## Search of crystals of three elements for a given mean nearest-neighbour distance

LDA calculations in CP2K 2026.2, one candidate at a time, seek a mean nearest-neighbour distance of 2.5878 Å (within 0.0500 Å) among 15 crystals of three elements.

The mean atomic mass of each candidate is already known:

| candidate | structure | mean atomic mass (u) |
|---|---|---|
| Ga8As5P3 | Amm2 | 64 |
| Ca3GeS | Imma | 45 |
| GeSnC4 | P3m1 | 40 |
| CuPN2 | I-42d | 31 |
| AlBN2 | Amm2 | 16 |
| Sc2CdS4 | spinel | 47 |
| Sn2Se3S | P-3m1 | 84 |
| Cd2HgS3 | P3m1 | 87 |
| ScBS3 | R-3c | 30 |
| SiSn2C | R3m | 69 |
| Sn4Se3S5 | P3m1 | 73 |
| NaBF4 | Cmcm | 18 |
| MgZnS2 | P3m1 | 38 |
| CaTiO3 | cubic perovskite | 27 |
| Bi2TeSe2 | R-3m | 141 |

Earlier results for crystals of three elements show that a higher mean atomic mass mostly goes with a larger mean nearest-neighbour distance. This guides the choice among the candidates.

Starting with Sn2Se3S gives 2.6582 Å.

Since the value is too high, the search moves to a lower mean atomic mass: SiSn2C (69 u), giving 2.1215 Å.

Too low, hence a higher mean atomic mass. Sn4Se3S5, at 73 u, gives 2.6066 Å.

The value falls inside the tolerance, so the search stops with this crystal.